Question: at which strain along [0001] under uniaxial stress does the uniaxial stress of AlInSbN (P3m1) reach 2.138 GPa, within 0.200 GPa? Answered by calculations with PBE in the unnamed code. Given: calculations can be carried out at -2, -1, +1 and +2 % and at no intermediate or further setting.

The first run is at −2 % and gives −2.244 GPa.

The value is too low. Given that more stretching needs more tensile stress, the appropriate next setting is +1 %. The run with +1 % gives 1.093 GPa.

A straight line through the last two runs reaches the target at about +1.9 %. The nearest available setting is +2 %, which gives 2.169 GPa.

This is close enough to the target, and the search ends here after three runs.